**Locating a wanted minimum direct gap among crystals that contain oxygen**

Among 11 crystals that contain oxygen, one with a minimum direct gap of 5.38 eV within 0.10 eV is the goal. We compute the minimum direct gap candidate by candidate with PBE0+D3(BJ)-ATM in the unnamed code. A prior relaxation with r2SCAN supplies the crystal structures for these calculations.

We already know the mean atomic mass of every candidate and list it below.

```
candidate,mean atomic mass (u)
TiO2 (P4_2/mnm),26.62
NbVO5 (Cm),31.98
Zr4TiO10 (Immm),38.18
Ba2NbInO6 (P4/mmm),57.84
LaYAl2O6 (R32),37.78
Mg4SiSnO8 (F-43m),26.57
ZnGaIn3CdO8 (R3m),51.43
TiSiO4 (P6_3mc),23.32
Sc2TaVO8 (I-4),37.48
ZnAl3GaCdO8 (R3m),32.60
Mg4HfSiO8 (F-43m),30.84
```

Among crystals that contain oxygen, a higher mean atomic mass mostly goes with a smaller minimum direct gap, as earlier results show. The search uses this to pick candidates.

The first candidate is TiSiO4, and its minimum direct gap is 6.64 eV. To bring the result down, the next candidate is ZnAl3GaCdO8, whose mean atomic mass of 32.60 u is higher. It gives 5.38 eV. This meets the target of 5.38 eV, so this crystal is the one sought.